For CaCuO2 (P4/mmm), which pressure brings the volume per atom to 11.186 Å³, within 0.070 Å³? We calculate it with r2SCAN, using the unnamed plane-wave code. The settings we can actually compute are 0, 5, 10 and 20 GPa, and no others.

At 0 GPa the result is 11.623 Å³. The current value is too high, and pressure lowers the volume per atom. So the next run uses 5 GPa. The result is 11.205 Å³. That is inside the tolerance. No further runs are needed.